### Films with (11-20) faces that contain sulfur: screening by ionisation energy

This record asks which of 12 films with (11-20) faces that contain sulfur has an ionisation energy of 6.810 eV, to within 0.080 eV. The ionisation energy is calculated for one candidate at a time with PBE0@PBE in GPAW. The crystal structures had been relaxed beforehand with PBEsol, not with the method used for these calculations.

Values of band gap from earlier calculations are listed for every candidate below.

| candidate | crystal structure | film | band gap (eV) |
|---|---|---|---|
| Li2Ga2S3O(11-20) | – | 8 Å, O at the surface | 4.16 |
| AlInS3(11-20) | R3c | 9.4 Å | 3.11 |
| Mg2Zn2SeS3(11-20) | P3m1 | 7.9 Å | 4.46 |
| ZnHgSeS(11-20) | R3m | 6.1 Å | 2.94 |
| Sr2SO(11-20) | R-3m | 5.9 Å | 3.35 |
| Be2CdHgS4(11-20) | P3m1 | 5.6 Å | 3.76 |
| BeCdSeS(11-20) | R3m | 5.8 Å | 3.90 |
| Cd2SeS(11-20) | P3m1 | 6.3 Å | 3.47 |
| Ge3TeSeS(11-20) | P3m1 | 9.9 Å | 1.55 |
| MgCdS2(11-20) | P3m1 | 6.1 Å | 4.29 |
| CdZnS2(11-20) | P3m1 | 7.9 Å | 3.95 |
| Li2Ga2TeS3(11-20) | – | 8 Å, Te at the surface | 3.39 |

Among films with (11-20) faces that contain sulfur, a larger band gap has mostly gone with a higher ionisation energy in earlier results. The search used this as a guide. Li2Ga2S3O(11-20) is calculated first and gives 6.948 eV. As the result exceeds the target, the next candidate has a smaller band gap. CdZnS2(11-20) (3.95 eV) yields 7.249 eV. The rule of thumb fails for CdZnS2(11-20): its result is further from the target than before. Band gap therefore cannot be the only factor, and the search continues. To bring the value down, a candidate with a smaller band gap is needed. Cd2SeS(11-20), whose band gap is 3.47 eV, gives 6.923 eV. Taking the last two results as points on a straight line places the target at a band gap near 3.30 eV. With 3.35 eV, Sr2SO(11-20) is the nearest remaining candidate. It gives 5.059 eV. As the result falls short of the target, the next candidate has a larger band gap. Li2Ga2TeS3(11-20) (3.39 eV) yields 6.788 eV. The search ends with this crystal, whose result is within the tolerance.